Volume per atom of SrVO3 (cubic perovskite) as a function of biaxial strain in the (111) plane

We search for the biaxial strain in the (111) plane that brings the volume per atom of SrVO3 (cubic perovskite) to 10.999 Å³ within 0.010 Å³, using PBEsol in Quantum ESPRESSO. The setup permits calculations at -0.5, 0, +0.5 and +1 % and at no other settings.

At +0.5 %, the first run yields 11.145 Å³. The current result is too high, and stretching a crystal usually gives it more volume. The search therefore tries 0 % next and obtains 11.071 Å³.

The linear estimate from the last two runs puts the target near -0.49 %. We run the closest setting, -0.5 %, and get 10.996 Å³. That result meets the tolerance, and the search ends after three runs.